### Finding a crystal with a chosen electron affinity among films that contain lithium

The aim is to find, among 9 films that contain lithium, one whose electron affinity comes to 3.38 eV, within 0.10 eV. I ran PBE+D3(BJ) in Quantum ESPRESSO for one candidate at a time. The geometries were relaxed with PBEsol in a separate step before I ran these calculations. The table below lists the band gap of each candidate, taken from earlier calculations.

| candidate | crystal structure | film | band gap (eV) |
|---|---|---|---|
| Li2Ga2TeS3(11-20) | – | 8 Å, Te at the surface | 1.7 |
| Li2Ga2S3O(11-20) | – | 8 Å, O at the surface | 2.3 |
| Li3Ag2Br5(001) | – | 14 Å, Ag at the surface | 1.1 |
| LiGaS2(11-20) | – | 8 Å, S at the surface | 2.2 |
| Na2Li3Br5(001) | – | 14 Å, Na at the surface | 4.7 |
| CaLi2GeO4(100) | I-42m | 12.8 Å | 3.6 |
| LiBr(001) | – | 14 Å, Li at the surface | 5.0 |
| Li2Ga2SeS3(11-20) | – | 8 Å, Se at the surface | 2.0 |
| Li3Cu2Br5(001) | – | 14 Å, Cu at the surface | 0.8 |

I chose candidates using a trend from earlier results for films that contain lithium. Within this group, a larger band gap is mostly accompanied by a smaller electron affinity. The first candidate was Li2Ga2TeS3(11-20). Its electron affinity came out as 4.04 eV. Since the result was too high, the next candidate needed a larger band gap. I chose LiGaS2(11-20), with 2.2 eV, and got 3.93 eV. Following a straight line through the last two results leads to a band gap of about 4.7 eV. I ran Na2Li3Br5(001), the nearest remaining candidate at 4.7 eV, and obtained 1.39 eV. A straight line through the last two results puts the target at a band gap of about 2.7 eV. Of the candidates left, Li2Ga2S3O(11-20) comes nearest with 2.3 eV, and it gave 3.48 eV. Li2Ga2S3O(11-20) gives 3.48 eV, close enough to 3.38 eV. In total I needed four runs.